The question was which of 8 crystals that contain tellurium would give a minimum direct gap of 0.50 eV, with a tolerance of 0.06 eV. Candidates were calculated one after the other with rMS-RPBEl in VASP. All structures used here had first been relaxed with r2SCAN+D3(BJ).

The following table lists the mean atomic mass, already known for each candidate.

| candidate | structure | mean atomic mass (u) |
|---|---|---|
| AlSnTe3 | P-31m | 106 |
| AlTe | R-3m | 77 |
| In2TeSe | P-3m1 | 109 |
| InTe | R-3m | 121 |
| GeBiTe3 | P-31m | 133 |
| AlGeTe3 | P-31m | 96 |
| BTe | R-3m | 69 |
| SiTe2 | Ibam | 94 |

We used a trend seen in earlier results for crystals that contain tellurium: a higher mean atomic mass mostly went with a smaller minimum direct gap.

1. The first candidate was AlGeTe3, whose minimum direct gap came out at 1.39 eV.
2. That was too high, so a crystal with a higher mean atomic mass came next: InTe, whose mean atomic mass was 121 u. It gave 0.47 eV.

InTe met the target of 0.50 eV with 0.47 eV, after two runs.